Question: at which strain along [11-20] under uniaxial stress does the uniaxial stress of Ni3Sn2PCl (R3m) reach −1.595 GPa, within 0.100 GPa? Calculations with PBE in VASP are used to find out. The available settings are -2, -1, +1 and +2 %, and no others can be run.

At +1 % the result is 0.699 GPa. So far the value is too high. Known from physics: more stretching needs more tensile stress. Next run uses −2 % and gives −1.628 GPa. This meets the target of −1.595 GPa. Search ends. By interpolation, the −1.595 GPa mark falls near −1.96 %.